## Finding the strain along [100] under uniaxial stress that gives NiAg5Sn2 (Pmm2) the wanted transverse strain

At what strain along [100] under uniaxial stress does the transverse strain of NiAg5Sn2 (Pmm2) come to -0.38 %, within 0.08 %? This is settled by calculations with VASP using LDA. It should be kept in mind that the available settings are limited to -2, -1, +1 and +2 %.

The search begins at +2 %, where the result is -0.74 %.

The result so far was too low, and since a crystal that is stretched in one direction usually shrinks across it, the next run used +1 %, which gave -0.38 %.

As this result falls within the tolerance around the target of -0.38 %, the search stopped at this point.